The search covers 12 indium-doped crystals that contain germanium. The goal is a change in volume per atom of 2.106 %, within 0.100 %. One by one, candidates get a PBE calculation in VASP 6.6.1. Earlier calculations give the distance to the site's neighbours of each candidate. The table lists them.

| candidate | crystal structure | defect | mean distance to neighbours (Å) |
|---|---|---|---|
| Si3GeC4 | P-43m | In-doped, cell of 32 atoms | 2.15 |
| Ge3N4 | Fd-3m | In-doped, cell of 28 atoms | 2.09 |
| SiGeO4 | Cmmm | In-doped, +1.6% biaxial strain in the (001) plane, cell of 24 atoms | 2.08 |
| Mg2TiGeO6 | R3 | In-doped, cell of 40 atoms | 2.17 |
| ScAuGe | P6_3mc | In-doped, cell of 36 atoms | 2.87 |
| Pt4SiGe | Cmmm | In-doped, cell of 24 atoms | 2.67 |
| SiGe3Sn2 | P3m1 | In-doped, cell of 24 atoms | 2.67 |
| SiGe2C3 | Cm | In-doped, cell of 36 atoms | 2.23 |
| SiGe | P3m1 | In-doped, cell of 32 atoms | 2.57 |
| Mg2Ge | antifluorite | In-doped, cell of 24 atoms | 2.83 |
| GePbB2O6 | R-3 | In-doped, cell of 40 atoms | 2.53 |
| SiGe5 | Cm | In-doped, +1.5% biaxial strain in the (11-20) plane, cell of 24 atoms | 2.62 |

A rule of thumb guides the next pick. In earlier results for indium-doped crystals that contain germanium, those with a larger distance to the site's neighbours mostly have a smaller change in volume per atom.

First up is In-doped GePbB2O6, with a change in volume per atom of −1.359 %.

That falls short. Next is In-doped SiGeO4, whose distance to the site's neighbours is smaller at 2.08 Å. The calculation yields 2.670 %.

Draw a straight line through the last two points. It reaches the target at a distance to the site's neighbours of roughly 2.14 Å. In-doped Si3GeC4, at 2.15 Å, is the closest match left. It gives 2.141 %.

This crystal is the one that was sought, and the search stops.